### Control of the biaxial strain in the (0001) plane to set the density of VB2 (P6/mmm)

At which biaxial strain in the (0001) plane does VB2 (P6/mmm) attain a density of 5.39 g/cm³ (tolerance 0.01 g/cm³)? This is addressed with PBEsol calculations performed in Quantum ESPRESSO 7.5. Calculations are available only at the following settings: -3, -2, -1 and 0 %.

At 0 %, the initial calculation yields 5.24 g/cm³.

The result so far is too low. Given that stretching a crystal usually lowers its density, -1 % is chosen next and yields 5.32 g/cm³.

From a straight line through the last two runs, the target lies at about -1.9 %. The run at -2 %, the closest available setting, gives 5.39 g/cm³.

As this is within tolerance of the target value, no further runs are needed.